Share of N replaced by C as a means to set the mean nearest-neighbour distance of TiN (rock salt)

This search seeks the share of N replaced by C at which the mean nearest-neighbour distance of TiN (rock salt) equals 2.101 Å within 0.002 Å, computed with PET-OMAD-S in UPET. The accessible settings are restricted to 0, 33.3, 66.7 and 100 %.

We begin at 66.7 % and obtain 2.125 Å. This is too high, and one run does not show the direction, so a second run follows at 100 %. It gives 2.147 Å. The last two results, joined by a straight line, meet the target near 30 %. At 33.3 %, the closest available setting, the value is 2.105 Å. The step went the right way but not far enough, so 0 % follows. It gives 2.101 Å. This is within tolerance of the target, and no further runs are needed.